Target: a mean nearest-neighbour distance of 2.5432 Å for BaHfAl6Ni4 (P6/mmm), with a tolerance of 0.0010 Å. We vary the strain along [1-100] under uniaxial stress and calculate each case with PBEsol in VASP. Only -3, -2, -1 and 0 % are possible settings for a run here.

At 0 % the result is 2.5653 Å. The current value is too high, and stretching a crystal usually moves its atoms apart. So the next run uses −2 %. The result is 2.5438 Å. The result matches 2.5432 Å within the tolerance, which ends the search after two runs.